Here we search for one setting. What biaxial strain in the (010) plane brings the density of FeP (Pnma) to 6.447 g/cm³? We accept any result within 0.005 g/cm³. The runs use UPET with PET-OMat-S. We can only run the calculation at a fixed set of settings. These are -3, -2, -1 and 0 %.

Run one, at 0 %, gives 6.366 g/cm³.

Physics tells us that stretching a crystal usually lowers its density. The value is too low, so we step to -2 %. The result is 6.445 g/cm³. That is within the tolerance, so the search ends.